This search goes through 12 films that contain arsenic to find one with an electron affinity of 3.97 eV within 0.03 eV. The calculations use PBE in VASP, one crystal at a time.

The table below gives the band gap of the candidates, as obtained in earlier calculations.

| candidate | crystal structure | film | band gap (eV) |
|---|---|---|---|
| Ga5Sb2As2P(100) | Imm2 | 4.2 Å | 1.3 |
| AlInBAs3(11-20) | P3m1 | 3.9 Å | 1.5 |
| Ga3SbAs2(11-20) | P3m1 | 4.2 Å | 1.3 |
| Al4SbAs2P(11-20) | R3m | 10.2 Å | 0.5 |
| Ga2SbAs(11-20) | R3m | 6.3 Å | 0.2 |
| Ga5In10Sb4As11(11-20) | – | 11 Å, Sb at the surface | 0.6 |
| AlGa3As2P2(010) | Cm | 9.9 Å | 0.9 |
| Ga4SbAsP2(11-20) | R3m | 10.2 Å | 0.7 |
| AgBiAsI(11-20) | P3m1 | 4.3 Å | 1.2 |
| Ga3In2As5(100) | Imm2 | 8.4 Å | 0.9 |
| In5Sb2As3(100) | Imm2 | 9.0 Å | 0.7 |
| Al6As5P(10-10) | P31m | 18.1 Å | 1.5 |

Since earlier results for films that contain arsenic show that a larger band gap mostly goes with a smaller electron affinity, the band gap serves as a guide in this search.

A first calculation, for Ga3SbAs2(11-20), yields 3.82 eV.

Since the value is too low, the next candidate is AgBiAsI(11-20), with a smaller band gap of 1.2 eV. Its result is 3.72 eV.

The step to AgBiAsI(11-20) increased the distance to the target. Clearly the band gap does not account for everything, so we continue. To bring the value up, we go to a smaller band gap. The candidate Ga3In2As5(100), at 0.9 eV, gives 3.98 eV.

This crystal therefore meets the requirement, which completes the search.